# Finding the biaxial strain in the (110) plane that gives NaCuSe (P4/nmm) a chosen band gap

Here the task is to find the biaxial strain in the (110) plane that brings the band gap of NaCuSe (P4/nmm) to 1.276 eV, with a tolerance of 0.004 eV. The runs are done with mBJ in VASP. For the structures I relied on a prior relaxation with PBE, a separate method from the one behind these numbers. Runs are possible at 0, +0.8, +1.6 and +2.4 %, and at no other settings.

At 0 % I obtain 1.306 eV.

My first run used a setting at one end of the range, and the value came out too high. That leaves settings on one side only, so I try +1.6 % next, which gives 1.278 eV.

This is close enough to the target of 1.276 eV, and the search ends after two runs.